Let us ask at what biaxial strain in the (001) plane the volume per atom of TiNbN2 (P4/mmm) equals 10.4 Å³, allowing a tolerance of 0.1 Å³. The answer comes from calculations with PBEsol, made in VASP. Only a discrete set of settings can be examined here, namely -1.5, -0.75, 0, +0.75 and +1.5 %.

The first run, at 0 %, gives 10.1 Å³. It helps here to recall that stretching a crystal usually gives it more volume. The value obtained so far is too low, so the next run uses +1.5 %, on the side this indicates, and yields 10.4 Å³. This lies within the tolerance of the target, so the search ends after two runs.